For Fe2TeS6 (P4_2/mnm), the pressure was sought at which the lattice parameter a equalled 5.3721 Å to within 0.0200 Å. The runs used PET-OMat-S in UPET. The set of settings at which runs could be made was restricted to 0, 5, 10, 15 and 20 GPa.

The search began at 0 GPa, which gave 5.5617 Å. Because pressure usually shortens the lattice parameters, a result that was too high indicated which side to search next. The workflow ran 5 GPa and obtained 5.3726 Å. The run at 5 GPa gave 5.3726 Å, which met the target of 5.3721 Å. The search took two runs.